**Searching crystals with the Heusler structure that contain gold for a target heat capacity at 300 K**

We search 12 crystals with the Heusler structure that contain gold for a heat capacity at 300 K of 24.59 J/(K·mol of atoms) within 0.08 J/(K·mol of atoms), running PET-OMAD-S in UPET 0.3.1 for one candidate after another. The table lists the mean nearest-neighbour distance of each candidate, taken from earlier calculations.

```
candidate  mean nearest-neighbour distance (Å)
LiAlAu2                                  2.687
Zn2AgAu                                  2.700
YAu2Sn                                   2.999
ScInAu2                                  2.893
Y2AgAu                                   3.082
Li2AgAu                                  2.665
MgScAu2                                  2.857
ZrInAu2                                  2.907
HfInAu2                                  2.897
ScAlAu2                                  2.816
YInAu2                                   2.980
TiAlAu2                                  2.760
```

In earlier results for crystals with the Heusler structure that contain gold, the heat capacity at 300 K is mostly higher where the mean nearest-neighbour distance is larger. The search relies on this within these crystals. The search begins with Li2AgAu, whose heat capacity at 300 K is 23.25 J/(K·mol of atoms). That is too low, so a crystal with a larger mean nearest-neighbour distance comes next: ZrInAu2, with a mean nearest-neighbour distance of 2.907 Å. It gives 25.22 J/(K·mol of atoms). From a linear estimate, the target lies at a mean nearest-neighbour distance of about 2.830 Å. Among the candidates left, ScAlAu2 is closest with 2.816 Å, giving 24.79 J/(K·mol of atoms). A linear estimate from the last two results points to a mean nearest-neighbour distance near 2.774 Å. The closest remaining candidate is TiAlAu2, at 2.760 Å, with a result of 24.60 J/(K·mol of atoms). With this result, the sought crystal is found and the search is complete.